Sought: the pressure at which Ag (fcc) has a lattice parameter a of 3.991 Å, within 0.006 Å. Calculated with EAM in LAMMPS. Calculations can be run at 0, 3, 6, 9 and 12 GPa only.

The first run, at 0 GPa, gives 4.090 Å. So far the result is too high, and because pressure usually shortens the lattice parameters, the search moves to 3 GPa: 4.053 Å. The last two runs, joined by a straight line, put the target at about 8.0 GPa. The run at 9 GPa, nearest available, gives 3.992 Å. The result is within the tolerance, and the search stops.